**Locating the biaxial strain in the (0001) plane at which HfSiC2 (P6_3mc) attains a target minimum direct gap**

The aim is to find the biaxial strain in the (0001) plane that brings the minimum direct gap of HfSiC2 (P6_3mc) to 1.84 eV with a tolerance of 0.01 eV. Calculations are carried out at the mBJ level in VASP. Prior to these calculations, all structures were relaxed using PBE. No settings other than -0.8, 0, +0.8 and +1.6 % were included in the calculations.

Starting at 0 %, we obtain 1.88 eV. The value is too high. Since one run alone does not show which way to proceed, a further run is made at +0.8 %, which yields 1.92 eV. A straight line through the last two runs reaches the target at approximately −0.80 %. The nearest available setting, −0.8 %, gives 1.84 eV. The result agrees with 1.84 eV to within the tolerance, so the search ends here, after three runs in total.